# Finding the pressure that gives LiNbO2 (P6_3/mmc) a target density

Calculations with PET-OMat-S in UPET are used to find out at which pressure the density of LiNbO2 (P6_3/mmc) equals 5.61 g/cm³, to within 0.01 g/cm³. Calculations are possible at 0, 1.5, 3 and 4.5 GPa. Settings in between these values are not covered.

The search starts at 0 GPa, where the result is 5.55 g/cm³. Because pressure raises the density, and the value so far is too low, the workflow moves to 1.5 GPa. This run gives 5.61 g/cm³. With this result inside the tolerance, the workflow stops, having used two runs in total.